# Finding the share of Cs replaced by Rb that gives CsF (rock salt) a chosen longitudinal speed of sound

Using VASP with PBEsol, we search for the share of Cs replaced by Rb at which CsF (rock salt) reaches a longitudinal speed of sound of 3.01 km/s, within 0.03 km/s. Calculations are available only at the following settings: 0, 25, 50, 75 and 100 %.

The search begins at 100 %, where the result is 3.53 km/s. Since the first run already sat at one end of the range of settings and its value was too high, the remaining candidates all lie on one side of it. Of these, 50 % comes next, and it gives 3.17 km/s. From a straight line through the two most recent results, the target lies at about 28 %. So the next run is at 25 %, the nearest available setting. It gives 3.03 km/s. With this, the target of 3.01 km/s is met within the tolerance, and the search is complete.

To summarize, the table that follows gives each run in turn, in the order in which they were made.

| share replaced (%) | longitudinal speed of sound (km/s) |
|---|---|
| 100 | 3.53 |
| 50 | 3.17 |
| 25 | 3.03 |